At what strain along [001] under uniaxial stress does the volume per atom of Mg5ZnO6 (P2/m) reach 9.65 Å³, to within 0.01 Å³? We answer this with calculations using PBE in GPAW. The set of available settings is limited to -3.6, -2.4, -1.2 and 0 %.

A first run at 0 % yields 9.70 Å³. The current value is too high, and stretching a crystal usually gives it more volume. This points towards −1.2 %, where the result is 9.63 Å³. No available setting meets the target. The results for the neighbouring settings −1.2 % and 0 % bracket 9.65 Å³, yet both lie outside the tolerance. The best we can do is −1.2 %, which gives 9.63 Å³, and linear interpolation puts the target at roughly −0.9 %.